**Picking a crystal with a given electron affinity from films that contain phosphorus**

Goal: among 10 films that contain phosphorus, find one whose electron affinity is 4.15 eV, allowing 0.07 eV either way. We run rSCAN in VASP 6.6.1 for one candidate at a time. We relaxed the structures with r2SCAN first and then ran the calculations on them.

For each candidate, the band gap is already known from earlier calculations:

| candidate | crystal structure | film | band gap (eV) |
|---|---|---|---|
| B2PN(11-20) | R3m | 7.2 Å | 0.531 |
| GaInP2(11-20) | R3m | 4.0 Å | 2.154 |
| Al4As3P(010) | Cm | 9.9 Å | 2.014 |
| Al3AsPN(11-20) | P3m1 | 7.3 Å | 1.675 |
| Ga5As3P2(100) | Imm2 | 7.9 Å | 1.375 |
| SrCaPCl(110) | P4/mmm | 9.1 Å | 1.147 |
| In3SbP2(010) | Imm2 | 12.9 Å | 0.727 |
| Al2PN(100) | P-4m2 | 16.0 Å | 1.004 |
| Sr3P4(010) | Fdd2 | 12.9 Å | 1.117 |
| AlB3P2N2(010) | Cm | 7.6 Å | 1.034 |

To choose among the candidates, we lean on earlier results for films that contain phosphorus. In those, a larger band gap mostly came with a smaller electron affinity. Starting with Sr3P4(010), we get 2.28 eV. That is too low, so we pick a crystal with a smaller band gap next: B2PN(11-20), whose band gap is 0.531 eV. It gives 4.73 eV. Drawing a straight line through the last two points, the target should be near a band gap of 0.670 eV. We take In3SbP2(010) (0.727 eV), the nearest one left, and get 4.12 eV. So this crystal matches within the tolerance, and the search stops here.